Selecting among crystals that contain sodium by Debye temperature

This section identifies which of 8 crystals that contain sodium reaches a Debye temperature of 270.61 K to within 7.00 K. Each candidate is calculated in turn with PET-OMat-S in UPET 0.3.1. The volume per atom of each candidate is known from earlier calculations and is listed below.

| candidate | volume per atom (Å³) |
|---|---|
| Na2In3AgS6 (C2/m) | 21.15 |
| NaTiAs (P4/nmm) | 21.38 |
| NaLiCl2 (P4/mmm) | 20.40 |
| NaLiIn2Se4 (C222_1) | 30.78 |
| NaNbCrS4 (P2/m) | 20.88 |
| Na3SrYSe4 (P-43m) | 32.93 |
| NaAgBi2P4Se12 (P1) | 28.20 |
| NaBiSe2 (Imma) | 26.97 |

Among crystals that contain sodium, a larger volume per atom mostly goes with a lower Debye temperature, according to earlier results. The search uses this trend. The calculation begins with NaAgBi2P4Se12 and yields 133.75 K. This is below the target, so a crystal with a smaller volume per atom is next: NaNbCrS4, with 20.88 Å³. It gives 314.95 K. From the last two results, a linear estimate suggests a volume per atom of about 22.67 Å³. Among the remaining crystals, NaTiAs (21.38 Å³) is closest, and its value is 276.41 K. This crystal meets the target, and no further candidates are examined.